Aim: find the biaxial strain in the (111) plane at which BaSnO3 (cubic perovskite) has a mean nearest-neighbour distance of 2.1983 Å (tolerance 0.0020 Å). Method: r2SCAN, run in the unnamed plane-wave code. Calculations are limited to the settings -3, -2, -1 and 0 %.

Began at 0 % and got 2.2367 Å.

The result is too high, and stretching a crystal usually moves its atoms apart. Moved to -1 % accordingly, which gives 2.2233 Å.

Drawing a straight line through the last two points puts the target near -2.9 %. The closest setting on offer is -3 %. Result: 2.1975 Å.

This is close enough to 2.1983 Å, so the search ends here, after three runs.